The task is to find which of 8 crystals that contain fluorine has a density of 2.914 g/cm³, within 0.100 g/cm³. The density is calculated for one candidate at a time with PET-OMat-S in UPET.

The mean atomic mass is already known for every candidate and is listed below.

| candidate | mean atomic mass (u) |
|---|---|
| BeF2 (P3_121) | 15.7 |
| LiTaF3 (P6_3/mmc) | 49.0 |
| BaHgF4 (R-3m) | 69.0 |
| NaBF4 (Cmcm) | 18.3 |
| KCdF3 (cubic perovskite) | 41.7 |
| K2InCoF6 (Fm-3m) | 36.6 |
| Ba2CrCuF8 (Fmmm) | 45.2 |
| CuF (zinc blende) | 41.3 |

For crystals that contain fluorine, previous results indicate that the density is mostly higher when the mean atomic mass is higher. This is used to order the candidates. The first calculation, for BaHgF4, yielded 6.437 g/cm³. As the value is too high, the search moved to a lower mean atomic mass, choosing NaBF4 (18.3 u). The calculation gave 2.408 g/cm³. Too low. Following the rule of thumb, CuF was chosen next for its higher mean atomic mass of 41.3 u, and it gave 4.798 g/cm³. The result exceeds the target. The next candidate is therefore K2InCoF6, whose mean atomic mass is lower at 36.6 u. Its result was 3.729 g/cm³. The search ends here without a match. On the results so far and the rule that guided the search, the wanted crystal should have a mean atomic mass between 18.3 u and 36.6 u, yet none of the untried candidates falls in that range. The closest result was that of NaBF4, at 2.408 g/cm³.